**Finding the pressure that gives GeO2 (rutile) a chosen change in volume per atom**

At which pressure does the change in volume per atom of GeO2 (rutile) reach -2.858 %, to within 0.200 %? We answer this with LDA calculations in VASP. Only the settings 4, 8, 12 and 16 GPa are available for runs.

At 16 GPa, the first result is -5.450 %. Since the first run already used a setting at the edge of the range and gave too low a value, only one direction is left. The run with 12 GPa gives -4.250 %. From the last two runs, a linear estimate places the target at about 7.4 GPa. At 8 GPa, the nearest available setting, we obtain -2.956 %. This result is close enough to -2.858 %, so we stop here.